**Matching a set minimum optical phonon frequency within a group of crystals that contain silicon**

Among 11 crystals that contain silicon, one with a minimum optical phonon frequency of 41.54 cm⁻¹ (tolerance 7.00 cm⁻¹) is sought. Each candidate is calculated in turn with PBEsol in CP2K. Bulk modulus for each candidate, from earlier calculations:

| candidate | structure | bulk modulus (GPa) |
|---|---|---|
| Ti2SiGe | Pmma | 116.3 |
| TiSiC2 | P3m1 | 179.0 |
| SiPb3 | P-4m2 | 34.1 |
| TiSiC2 | R3m | 190.9 |
| SiSn | P6_3/mmc | 56.5 |
| TiSiO4 | F222 | 81.3 |
| SiGeSn2 | R3m | 50.6 |
| TaSi2B | P3m1 | 169.1 |
| SiGeSe2S2 | C2 | 22.6 |
| TaPtSi | half-Heusler | 203.0 |
| FeNiSi4 | P4/mmm | 180.0 |

Earlier results for crystals that contain silicon show that those with a higher bulk modulus mostly have a higher minimum optical phonon frequency. This guides the choice.

First: FeNiSi4, giving 168.24 cm⁻¹.

Too high, hence SiSn, with bulk modulus 56.5 GPa, which is lower. It gives 38.22 cm⁻¹.

This matches 41.54 cm⁻¹ within the tolerance, so this crystal is the one looked for.